### Matching a band gap within crystals of three elements

This search goes through 11 crystals of three elements until one reaches a band gap of 6.32 eV within 0.20 eV. Calculations use HSE06 in VASP 6.6.1, one candidate at a time. Structures come from an earlier relaxation with PBEsol. The candidates and their known mean atomic masses are listed here.

| candidate | structure | mean atomic mass (u) |
|---|---|---|
| Hg2PCl | P3m1 | 116.90 |
| Na3V6N11 | P4bm | 26.43 |
| ZrSi3O8 | Pm | 25.29 |
| W3P2N | R32 | 104.58 |
| Sc2InN3 | Immm | 41.13 |
| CsPbI3 | cubic perovskite | 144.16 |
| Cu2AgI3 | I-4m2 | 102.61 |
| Ta2CdO6 | P4_2/mnm | 63.37 |
| LiNbCl6 | R-3 | 39.07 |
| ScBO3 | R-3c | 20.75 |
| GaIn2Sb3 | Cmcm | 110.77 |

In earlier results for crystals of three elements, the band gap is mostly smaller where the mean atomic mass is higher. The search relies on this within these crystals. Starting with Cu2AgI3, we obtain a band gap of 2.53 eV. That is too low, so a crystal with a lower mean atomic mass comes next: Na3V6N11, with a mean atomic mass of 26.43 u. It gives 1.60 eV. Na3V6N11 goes against the rule of thumb: its result is further from the target, so other factors besides the mean atomic mass matter. Since the value is too low, we choose ScBO3, whose mean atomic mass is lower at 20.75 u. The result is 6.37 eV. It is the crystal that was looked for, found after three runs.